Determination of the biaxial strain in the (010) plane that sets the in-plane stress of CdHg3O4 (Pm)

Target: an in-plane stress of -3.0 GPa for CdHg3O4 (Pm), within 0.4 GPa. Parameter: biaxial strain in the (010) plane. Method: r2SCAN+D3(BJ) in the unnamed code. Permitted settings for the runs: -2, -1, +1 and +2 %.

Run 1 at -1 % gives -1.8 GPa. The current result is too high. Since more stretching needs more tensile stress, the next run uses -2 %, on the side this indicates. It gives -4.0 GPa. The search ends without a match. Between the adjacent settings -2 % and -1 % the result crosses the target of -3.0 GPa, yet both results lie outside the tolerance. Best result: -4.0 GPa, at -2 %. Estimated setting for -3.0 GPa by linear interpolation: about -1.5 %.